Question: which of these 14 crystals of space group R3m that contain sulfur reaches an effective electron mass of 0.461 mₑ, within 0.050 mₑ? We answer it with PBEsol in the unnamed plane-wave code, one candidate per run. Here is the band gap for each candidate, taken from earlier calculations.

```
candidate   band gap (eV)
Zn5Cd2S7            1.415
AuCSN               0.962
LiCSN               4.296
Mg4CdS5             2.223
Be4CdSe2S3          2.094
Al2CS               0.767
MgZn4SeS4           1.591
Zn5Se2S3            1.472
Zn2CdHgS4           0.599
Mg2Zn5Te6S          0.717
TaCu3SeS3           1.767
Na3TaSe3S           2.787
Zn3HgSeS3           0.979
Na4Sb4Se7S          0.624
```

Which candidate comes next? For crystals of space group R3m that contain sulfur, earlier results help. A larger band gap there mostly means a larger effective electron mass.

Candidate 1 is LiCSN. We get an effective electron mass of 1.273 mₑ. The result is too high. Next comes a crystal with a smaller band gap. We take Na3TaSe3S (2.787 eV) and get 2.130 mₑ. Na3TaSe3S gives a result further from the target. This contradicts the rule of thumb. Other things besides the band gap matter. We keep searching. To lower the result, Zn2CdHgS4 is chosen for its smaller band gap of 0.599 eV. It gives 0.096 mₑ. A linear estimate from the last two results gives a band gap of about 0.992 eV. Among the crystals left, Zn3HgSeS3 is nearest, at 0.979 eV. It gives 0.106 mₑ. Too low. We move to a larger band gap and choose MgZn4SeS4, whose band gap is 1.591 eV. The result is 0.163 mₑ. The value is below the target. So the next crystal should have a larger band gap. Be4CdSe2S3 has 2.094 eV, and it gives 0.446 mₑ. This matches the target of 0.461 mₑ. The search ends here.